**Share of Au replaced by Co as a control on the longitudinal speed of sound of Au (fcc)**

This section traces a search for the share of Au replaced by Co at which the longitudinal speed of sound of Au (fcc) equals 4.96 km/s, within 0.20 km/s, based on PBE calculations performed in VASP. No settings other than 0, 25, 50, 75 and 100 % were considered in the runs.

The search opens with a run at 0 %, which gives 3.00 km/s.

Starting from an end setting, the search obtained a value below the target, so only settings on the opposite side remain under consideration. Of these, 50 % is taken next and gives 3.96 km/s.

The last step went in the right direction but not far enough, so the next run goes further, to 100 %. It gives 6.29 km/s.

A straight line through the last two runs reaches the target at about 71 %. The nearest available setting is 75 %, which gives 5.00 km/s.

That result is close enough to the target, so no further runs are needed. In total the search took four runs.